I ask which of 9 crystals that contain iridium has a mean nearest-neighbour distance of 2.6831 Å, within 0.0080 Å, and calculate the mean nearest-neighbour distance for one candidate at a time with LDA in GPAW 26.7.0. The table below gives the known mean atomic mass of all candidates.

| candidate | structure | mean atomic mass (u) |
|---|---|---|
| NbAlIr2 | P4/mmm | 126.08 |
| NbCoIrRu | Pmmm | 111.28 |
| IrMo7 | Pm-3 | 107.98 |
| Pt3IrMo4 | Pmm2 | 145.16 |
| Al4Ni2AgIr | P4/mmm | 65.68 |
| CaIr2 | cubic Laves | 141.51 |
| IrW | Pmma | 188.03 |
| Al3NiRhIr | P4mm | 72.46 |
| IrSbS | Pmn2_1 | 115.35 |

The choice is guided by a trend seen earlier for crystals that contain iridium. Where the mean atomic mass is higher, the mean nearest-neighbour distance is mostly larger as well. CaIr2 comes first and gives 2.7756 Å. To bring the value down I take IrMo7, whose mean atomic mass of 107.98 u is lower. It yields 2.5364 Å. From the last two results, a straight line points to a mean atomic mass of about 128.54 u. I take NbAlIr2, whose mean atomic mass of 126.08 u is the closest remaining, and get 2.6180 Å. After three runs, I have not found a suitable crystal. The results and the search rule place the mean atomic mass of the wanted crystal between 126.08 u and 141.51 u, and no candidate left untried lies in that interval. The nearest value I obtained was 2.6180 Å, for NbAlIr2.